## How the strain along [110] under uniaxial stress sets the volume per atom of Mg2SiO4 (spinel)

Our target is a volume per atom of 9.29 Å³ for Mg2SiO4 (spinel), within 0.01 Å³, and the setting to vary is the strain along [110] under uniaxial stress. Each run is a PBEsol calculation in VASP. The calculations can only be run at a fixed set of settings, however: -2.4, -1.6, -0.8 and 0 %.

A first calculation at 0 % comes out at 9.41 Å³.

At this point the value is too high. It is well established that stretching a crystal usually gives it more volume, so -1.6 % is the sensible next step. It gives 9.33 Å³.

Drawing a straight line through the two most recent results puts the target near -2.40 %. We run at -2.4 %, the closest setting on offer, and get 9.29 Å³.

That lies within the tolerance, and no further runs are needed.

For reference, all the runs are gathered in the table that follows, in the order they were made.

| strain (%) | volume per atom (Å³) |
|---|---|
| 0 | 9.41 |
| -1.6 | 9.33 |
| -2.4 | 9.29 |